### Which of the crystals of 5 elements has the wanted shear modulus

We want a crystal with a shear modulus of 43.1 GPa, to within 2.0 GPa, from a list of 11 crystals of 5 elements. The calculations, with MACE-MPA-0+D3(BJ) in MACE, go one candidate at a time.

Earlier calculations already provide the formation energy of each candidate, as listed below.

| candidate | structure | formation energy (eV/atom) |
|---|---|---|
| Ga9In3TeSe2S9 | P31m | -0.617 |
| YAl2Ga2InN6 | P1 | -0.997 |
| LiInBiSb7Te14 | Pm | -0.223 |
| Ga9In3Te2SeS9 | P31m | -0.586 |
| HfSiGe2N4O2 | P1 | -1.280 |
| LuAl2CNO | R-3m | -1.770 |
| Mg2ZnCdSe2S2 | C2/m | -0.983 |
| ZrSiGePbO8 | I-4 | -2.340 |
| Zr3Hf3SN6O2 | Cm | -2.072 |
| Bi2Sb6Te6SeS5 | Pm | -0.260 |
| BaSrZrTiO6 | Pmm2 | -3.394 |

Previous results for crystals of 5 elements point to a pattern. Those with a higher formation energy tend to have a lower shear modulus, and this pattern steers the search. The calculation for LuAl2CNO, the first candidate, gives 120.8 GPa. Too high, so we move to a higher formation energy. The choice is LiInBiSb7Te14, whose formation energy is -0.223 eV/atom, and its result is 17.9 GPa. A straight line through the last two results puts the target at a formation energy of about -0.602 eV/atom. Of the candidates left, Ga9In3TeSe2S9 comes nearest (-0.617 eV/atom), and it gives 20.8 GPa. Since the value falls short, the search moves to HfSiGe2N4O2, whose formation energy of -1.280 eV/atom is lower. It gives 41.7 GPa. The value now falls within the accepted range around the target, so this is the crystal the search was after.